### Memo: elastic constant C11 requirement and candidate selection among crystals that contain selenium

To find which of 13 crystals that contain selenium reaches an elastic constant C11 of 90.4 GPa (within 2.0 GPa), candidates were run one by one with PET-MAD-S 1.6+D3(BJ) in UPET 0.3.1.

For each candidate, the formation energy is already known from earlier calculations:

```
candidate    structure  formation energy (eV/atom)
Hg3SeS2             R3                      -0.256
Cd2TeSe           P3m1                      -0.621
Al2AsPSe4S4        P-4                      -0.554
HfSnSe3S          P3m1                      -1.069
Al2SeS          P6_3mc                      -0.926
Zn5Te3Se2          R3m                      -0.658
NaBiSe2           P3m1                      -0.675
Sn4SeS7           P3m1                      -0.575
HfSe2        CdI2 type                      -1.550
In4Se3S           P3m1                      -0.688
GaIn3Se3S         P3m1                      -0.681
GaSe             P-6m2                      -0.690
GaCuSe2          I-42d                      -0.562
```

Within crystals that contain selenium, the formation energy and the elastic constant C11 have tended to move in opposite directions: those with a higher formation energy mostly have a lower elastic constant C11. This informs the choice.

The first candidate is Al2AsPSe4S4, and its elastic constant C11 comes out as 63.9 GPa. The value is below target. A lower formation energy should help, so Al2SeS (formation energy -0.926 eV/atom) was run next and gives 108.8 GPa. The next choice follows a straight line through the last two results, which reaches the target at a formation energy near -0.774 eV/atom. Nearest remaining is GaSe (-0.690 eV/atom), with 100.1 GPa. Drawing a straight line through the last two points places the target near a formation energy of -0.427 eV/atom. GaCuSe2 (-0.562 eV/atom) is nearest among those left and gives 89.8 GPa. This is the crystal the search was looking for, so it ends here.